Sought: the share of Ni replaced by Pd that gives In2Ni4CuAg (Pm) a lattice parameter c of 5.69 Å ± 0.01 Å. Method: SevenNet-0. Program: SevenNet. Calculations are available only at 0, 37.5, 62.5, 75 and 100 %.

The search begins at 75 % with a result of 5.75 Å.

This is too high. The direction of the dependence is not yet known, so a second run is made at 37.5 %. It gives 5.60 Å.

By a linear estimate from the two latest runs, the target lies at about 60 %. The run is made at 62.5 %, the nearest possible setting, and gives 5.69 Å.

This satisfies the tolerance for the target value 5.69 Å, and the search ends after three runs.